Using PBE in SIESTA 5.4.2, I vary the strain along [001] under uniaxial stress until the mean nearest-neighbour distance of Ca (fcc) is 3.838 Å to within 0.001 Å. For this, I am restricted to runs at -3, -2, -1 and 0 %.

The first run, at 0 %, gives 3.866 Å. Result is too high. From physics, stretching a crystal usually moves its atoms apart. Next I ran −1 %, and it gave 3.856 Å. The last two runs, joined by a straight line, point to about −2.8 %. The closest I can take is −3 %, which gives 3.838 Å. Good enough: the result is within tolerance, and I made three runs in total.